# Finding the strain along [0001] under uniaxial stress that gives Si9Ge5 (R3m) a chosen volume per atom

The goal is to find the strain along [0001] under uniaxial stress that gives Si9Ge5 (R3m) a volume per atom of 20.99 Å³, within 0.02 Å³. Calculations with Tersoff in LAMMPS 22 Jul 2025 are used for this. Results can be computed for -1.5, -0.75, 0, +0.75 and +1.5 %, but not for any other setting.

At 0 %, the first run gives 20.91 Å³.
So far the result is too low. Since stretching a crystal usually gives it more volume, the next setting should be +0.75 %. The run with +0.75 % gives 21.00 Å³.
The target of 20.99 Å³ is met within the tolerance. The search took two runs.
An interpolation between the runs gives about +0.667 % for exactly 20.99 Å³.